This section searches 11 films with (10-10) faces for one with an ionisation energy of 6.27 eV. A deviation of 0.09 eV is allowed. Each candidate is calculated separately with HSE06@PBE in GPAW 26.7.0. A relaxation with PBE was done first. The calculations here use the resulting structures. Earlier calculations provide the band gap of all candidates. These values are listed below.

| candidate | crystal structure | film | band gap (eV) |
|---|---|---|---|
| MgS(10-10) | P6_3mc | 3.5 Å | 2.1 |
| AlAuO2(10-10) | P6_3/mmc | 12.7 Å | 1.2 |
| AlGa2In3As3P3(10-10) | P31m | 12.3 Å | 1.6 |
| AlGa5N6(10-10) | P31m | 14.4 Å | 3.2 |
| Mg3Te2Se(10-10) | P6_3mc | 7.8 Å | 3.0 |
| NaS(10-10) | P-62m | 4.4 Å | 2.3 |
| Al5InN6(10-10) | P31m | 4.8 Å | 2.8 |
| K2PtF6(10-10) | P-3m1 | 10.2 Å | 4.7 |
| InP(10-10) | wurtzite | 14.5 Å | 1.5 |
| Pb3Te2Se(10-10) | P-3m1 | 3.9 Å | 0.6 |
| Ga5InAs3P3(10-10) | P31m | 12.0 Å | 1.9 |

Among films with (10-10) faces, a larger band gap mostly goes with a higher ionisation energy. This is known from earlier results. It helps us choose the next candidate.

1. First, Pb3Te2Se(10-10) is calculated. The result is 4.53 eV.
2. The last result is below the target. So I looked for a larger band gap. Mg3Te2Se(10-10) has a band gap of 3.0 eV and gives 6.21 eV.

The result lies within the tolerance. This crystal is the answer, found after two runs.